Finding the strain along [0001] under uniaxial stress that gave Mo2SeS3 (P3m1) a set volume per atom

Goal: a volume per atom of 17.493 Å³ (within 0.020 Å³) for Mo2SeS3 (P3m1), to be reached by adjusting the strain along [0001] under uniaxial stress. All runs used PBE+D3(BJ) in GPAW. We could run the calculations at -3, -2, -1 and 0 %, and at no other settings.

Run 1 was made at 0 % and gave 17.822 Å³. Result too high. Because stretching a crystal usually gives it more volume, the search moved to -2 %, which returned 17.502 Å³. This result was close enough to the target of 17.493 Å³, within the tolerance, and the search was finished.